**The minimum direct gap across crystals of space group Cm and the crystal closest to a target**

Target: a minimum direct gap of 0.991 eV, with a tolerance of 0.100 eV, from a pool of 15 crystals of space group Cm. We calculate candidates one by one with LDA in SIESTA. We used structures already relaxed with PBEsol and did not relax them again.

We already have the mean atomic mass of each candidate, shown below.

<table>
<tr><th>candidate</th><th>mean atomic mass (u)</th></tr>
<tr><td>YSc3GaN5</td><td>36</td></tr>
<tr><td>Al2GaBN4</td><td>24</td></tr>
<tr><td>Al6SbAsP4</td><td>40</td></tr>
<tr><td>AlGa2InO6</td><td>38</td></tr>
<tr><td>AlGaIn2As3P</td><td>73</td></tr>
<tr><td>Al2In3SbAs4</td><td>82</td></tr>
<tr><td>Al2GaBP4</td><td>32</td></tr>
<tr><td>Mg5CdO6</td><td>27</td></tr>
<tr><td>Ga2In3N5</td><td>55</td></tr>
<tr><td>Mg5ZnO6</td><td>24</td></tr>
<tr><td>AlGa2BN4</td><td>29</td></tr>
<tr><td>Al2SiGeO7</td><td>24</td></tr>
<tr><td>Cd3HgTe4</td><td>131</td></tr>
<tr><td>Al2GaBAs4</td><td>54</td></tr>
<tr><td>NbVO5</td><td>32</td></tr>
</table>

The choice follows a trend seen for crystals of space group Cm. Earlier results show that a higher mean atomic mass mostly comes with a smaller minimum direct gap.

First up is Cd3HgTe4, which gives 0.236 eV. The result falls short, so we pick AlGaIn2As3P, whose mean atomic mass is lower at 73 u. We get 0.403 eV. Below the target, so a lower mean atomic mass is next: Ga2In3N5 with 55 u. Result: 0.277 eV. That run for Ga2In3N5 moved away from the target. Mean atomic mass does not settle it by itself, and we carry on. Since that is too low, we choose AlGa2InO6, with a lower mean atomic mass of 38 u, and obtain 2.204 eV. From the last two results, a straight line gives a mean atomic mass of about 49 u. Closest among the rest is Al2GaBAs4 at 54 u, which gives 0.348 eV. Fit a straight line to the last two results and the target falls at a mean atomic mass of roughly 48 u. We take Al6SbAsP4, with 40 u, and get 1.038 eV. The search stops with this crystal, since it is the one we were looking for.